This search aims to find which of 11 crystals that contain sulfur reaches a linear thermal expansion coefficient at 300 K of 17.0 ×10⁻⁶/K, to within 0.4 ×10⁻⁶/K. The calculations use LDA in Quantum ESPRESSO, one crystal after another. What earlier calculations tell us about the bulk modulus of the candidates is summarised in this table.

```
candidate     structure  bulk modulus (GPa)
LaS           rock salt                96.3
SrS           rock salt                58.6
YS            rock salt               111.3
CaS           rock salt                67.9
Be2TeS            P-4m2                79.2
Li2S       antifluorite                46.2
BaS           rock salt                51.1
ScS           rock salt               119.7
Pb4SeS3           Pm-3m                63.9
Ca2SeS           P4/mmm                62.1
Sr4TeS3           Pm-3m                51.4
```

In earlier calculations on crystals that contain sulfur, a higher bulk modulus has mostly been accompanied by a smaller linear thermal expansion coefficient at 300 K, which gives the search a sensible direction. To start with, Pb4SeS3 is calculated and gives 19.0 ×10⁻⁶/K. Being too high, the result points towards a higher bulk modulus, so Be2TeS is tried next. Its bulk modulus is 79.2 GPa, and it yields 7.0 ×10⁻⁶/K. On a linear estimate from the last two results, the target lies at a bulk modulus near 66.5 GPa. CaS, with 67.9 GPa, is the closest of the remaining crystals and gives 12.4 ×10⁻⁶/K. The search closes here with nothing found. The results so far, read together with the rule that guided each choice, place the wanted bulk modulus between 63.9 GPa and 67.9 GPa. No candidate left to try lies in that range, and the closest any result came was Pb4SeS3's 19.0 ×10⁻⁶/K.